**A screen of crystals that contain tin for a chosen formation energy**

We search 8 crystals that contain tin for one with a formation energy of -0.47 eV/atom, within 0.07 eV/atom, computing candidates one by one with r2SCAN+rVV10 in VASP. Each candidate's mean atomic mass is known beforehand and given below.

\begin{tabular}{lr}
\hline
candidate & mean atomic mass (u) \\
\hline
Ba2TiSnO6 (P4/mmm) & 53.72 \\
GeSnSb4Te8 (C2/m) & 121.37 \\
Sn2SeS (Pmn2\_1) & 87.11 \\
Sn5PbO8 (P-1) & 66.34 \\
TaSn2BiO6 (Pmm2) & 72.33 \\
ReSnS4 (P-6m2) & 72.19 \\
GeSnI2O2 (P4mm) & 79.52 \\
SiSn (wurtzite) & 73.40 \\
\hline
\end{tabular}

Guiding the search is a trend seen earlier in crystals that contain tin, whose members with a higher mean atomic mass mostly show a higher formation energy.

First up is TaSn2BiO6: -1.82 eV/atom.

Too low. Moving to a higher mean atomic mass, we try Sn2SeS (87.11 u) and get -0.51 eV/atom.

After two runs, Sn2SeS gives -0.51 eV/atom, which meets the target of -0.47 eV/atom.